Pressure needed for a given density in AgBr (rock salt)

The density of AgBr (rock salt) is to be brought to 6.91 g/cm³, within 0.08 g/cm³, by varying the pressure. Each run is a PBE calculation in the unnamed plane-wave code. Runs are possible only at the following settings: -2, -1, 0, 0.3, 0.7, 1.5, 3, 5, 7.5 and 10 GPa.

First run: 0 GPa, giving 6.26 g/cm³. The result so far is too low. As pressure raises the density, the search moves to 0.7 GPa, which yields 6.37 g/cm³.

By a straight line through the last two points, the target lies at about 4.14 GPa. 5 GPa is nearest and gives 6.91 g/cm³. The result is close enough to 6.91 g/cm³, and the search is complete after three runs.